Which of 9 crystals that contain magnesium has an effective electron mass of 0.38 mₑ, within 0.01 mₑ? We calculated the effective electron mass with AM05 in Quantum ESPRESSO 7.5, one candidate at a time. Earlier calculations provide the band gap for all candidates. The table lists them.

```
candidate   structure  band gap (eV)
MgTe        rock salt           0.45
Mg2SiO4        spinel           4.86
Mg2GeO4        spinel           3.18
BaMg2Sb2        P-3m1           0.85
MgZn2BeTe4       P3m1           1.69
MgBeCd2Te4       P3m1           1.26
MgO         rock salt           4.56
MgS         rock salt           2.73
MgSe        rock salt           1.81
```

For crystals that contain magnesium, earlier results show that the effective electron mass is mostly larger where the band gap is larger. The search made use of this.

The first candidate is MgO. Its effective electron mass is 0.34 mₑ.

The value is too low. The next candidate, Mg2SiO4, has a larger band gap of 4.86 eV and gives 0.38 mₑ.

This crystal meets the target of 0.38 mₑ, and the search ends.